The band gap of 11 crystals that contain tin is calculated one by one with HSE06 in the unnamed code until one comes within 0.10 eV of 3.32 eV. All structures used here had first been relaxed with PBEsol. The table below gives the known mean atomic mass of each candidate.

```
candidate              mean atomic mass (u)
ZrSn3Te8 (R-3m)                         122
Hg2SnPbS4 (Cmmm)                        107
BaSn2PbO6 (P4/mmm)                       68
SiSn3O8 (Cmmm)                           43
Mn5CoSn6 (Immm)                          87
In2CdSnO6 (P-6m2)                        56
CoSn (P6/mmm)                            89
ZnBeGeSnP4 (I-4)                         49
CdCu2SnO4 (P-3m1)                        53
Na2SnO3 (C2/c)                           35
Hf3SiGe2Sn2O16 (Pmm2)                    50
```

Since earlier results for crystals that contain tin show that those with a higher mean atomic mass mostly have a smaller band gap, the mean atomic mass of each candidate offered a guide to where its band gap would lie.

The first candidate is Hg2SnPbS4, and its band gap comes out as 0.00 eV. With the value too low, a candidate with a lower mean atomic mass follows. CdCu2SnO4, whose mean atomic mass is 53 u, gives 0.00 eV. This is below the target, and Na2SnO3 is chosen next for its lower mean atomic mass of 35 u. It yields 4.33 eV. According to a straight line through the last two results, a mean atomic mass of about 39 u should meet the target. The closest of the remaining crystals is SiSn3O8, with 43 u, which gives 3.11 eV. Taken together, the results so far and the rule that guided the search place the mean atomic mass of the wanted crystal between 35 u and 43 u. None of the candidates still untried falls within that interval, so the search ends here after four runs. The closest result was that of SiSn3O8, at 3.11 eV.